Screening of crystals of space group R3m by minimum direct gap

Search over 13 crystals of space group R3m. Target minimum direct gap: 1.297 eV within 0.050 eV. Each candidate is a separate r2SCAN+rVV10 calculation in VASP 6.6.1. Geometry relaxation was done separately, using r2SCAN+D3(BJ).

The table lists the mean atomic mass of all candidates, known beforehand.

```
candidate  mean atomic mass (u)
SiPbAs2                      96
ZrSeS                        67
BiSbTeSe2                   123
BiAsTeSe2                   114
GaS                          51
SnSeS                        77
MoSeS                        69
GaInSeS                      74
ZnHgSe2                     106
TiSeS                        53
Bi3SbTe6                    151
InSbTe2Se                   114
GaBiTeSe2                   113
```

Among crystals of space group R3m, a higher mean atomic mass mostly goes with a smaller minimum direct gap. This is known from earlier results. The search uses it to pick candidates. First: BiSbTeSe2. Result: 0.771 eV. Too low. So the next pick has a lower mean atomic mass. SiPbAs2, with 96 u, gives 0.474 eV. The rule of thumb fails for SiPbAs2. Other factors besides the mean atomic mass matter. The search continues. Since the value is too low, a lower mean atomic mass is needed. GaS, with 51 u, gives 2.212 eV. Linear estimate: mean atomic mass about 75 u. Closest left: GaInSeS, at 74 u. Value: 1.273 eV. With 1.273 eV, GaInSeS meets the target. Four runs were needed.